We calculate the band gap of MnSe (rock salt) with HSE06 in the unnamed plane-wave code at several values of the pressure, and stop when it reaches 2.27 eV within 0.02 eV. Before these calculations, PBE relaxes all crystal structures. At present the workflow accepts just the settings 0, 2, 4 and 6 GPa.

We start at 0 GPa and get 2.52 eV. At the outermost setting the first run gives a value that is too high. The remaining candidates all lie on one side, and the next run, with 4 GPa, gives 2.33 eV.

The last two runs define a straight line that meets the target at roughly 5.3 GPa. We take 6 GPa, the nearest available setting, and obtain 2.23 eV. No setting meets the tolerance. The neighbouring settings 4 GPa and 6 GPa bracket 2.27 eV, and 6 GPa comes closest with 2.23 eV. Interpolating linearly between them puts the target at about 5.2 GPa.

The following table collects every run from the steps above in the order we carried them out.

```
pressure (GPa),band gap (eV)
0,2.52
4,2.33
6,2.23
```